Screening films with (10-10) faces by ionisation energy

Which of 10 films with (10-10) faces has an ionisation energy of 5.681 eV, within 0.060 eV? We calculate the ionisation energy for one candidate at a time with PBE in Quantum ESPRESSO.

For each candidate the band gap is already known from previous calculations, as shown below.

| candidate | crystal structure | film | band gap (eV) |
|---|---|---|---|
| K2PtF6(10-10) | P-3m1 | 10.2 Å | 2.53 |
| BN(10-10) | wurtzite | 8.8 Å | 3.77 |
| Pb6SeS5(10-10) | P-3m1 | 3.7 Å | 0.95 |
| Zn3Se2S(10-10) | P6_3mc | 6.9 Å | 1.88 |
| Si(10-10) | P6_3/mmc | 10.0 Å, H-capped | 0.83 |
| CdS(10-10) | wurtzite | 14.6 Å | 1.34 |
| ScAl2N3(10-10) | P-3m1 | 9.1 Å | 1.29 |
| CuCl(10-10) | wurtzite | 16.6 Å | 0.91 |
| AlN(10-10) | P6_3/mmc | 5.7 Å | 1.80 |
| InP(10-10) | wurtzite | 14.6 Å | 0.85 |

The search is guided by earlier results for films with (10-10) faces: where the band gap is larger, the ionisation energy is mostly higher too.

We start with CuCl(10-10) and obtain an ionisation energy of 5.152 eV.

This is too low, so the next candidate has a larger band gap: AlN(10-10), with 1.80 eV. It gives 5.038 eV.

The rule of thumb fails for AlN(10-10), whose result moved away from the target. Since the band gap is not the only factor, we keep searching. Since the value is below the target, the next choice is K2PtF6(10-10), whose band gap is larger at 2.53 eV. The result is 5.840 eV.

This is too high, so the next candidate has a smaller band gap: Zn3Se2S(10-10), with 1.88 eV. It gives 5.710 eV.

The result matches the target of 5.681 eV, so this is the crystal sought. The search ends after four runs.